This entry follows a search among 13 crystals of three elements for a minimum direct gap of 1.51 eV, to within 0.10 eV. Each candidate was calculated in turn with optB88-vdW in CP2K.

The mean atomic mass of every candidate is already known and is listed below.

```
candidate	structure	mean atomic mass (u)
W2TeSe3	Imm2	122
GeSiC2	R3m	31
LiYSe2	R-3m	63
GaInSe2	P6_3mc	86
Si2SnO6	C2	30
Sc2Ge2Te5	Cm	97
BiBrO	P4/nmm	102
Li4NCl	R-3m	13
ZnWO4	P2/c	52
CdGe2Br6	P-3m1	82
MgCdS2	P4/mmm	50
Y2CdS4	spinel	60
SrGeCl4	P4/nmm	50
```

Earlier data on crystals of three elements point the way here. Those with a higher mean atomic mass mostly show a smaller minimum direct gap. First in line is SrGeCl4. Its minimum direct gap is 3.31 eV. Above the target, so the search turns to a higher mean atomic mass. For BiBrO, with a mean atomic mass of 102 u, the result is 2.27 eV. Too high, so we looked for a higher mean atomic mass. The choice is W2TeSe3, whose mean atomic mass is 122 u, and the result is 0.86 eV. The search aimed at 1.51 eV and ends here without a hit. The results so far, together with the rule used to choose candidates, put the mean atomic mass of the wanted crystal between 102 u and 122 u. No untried candidate lies in that window. Of the crystals computed, W2TeSe3 came closest, with 0.86 eV.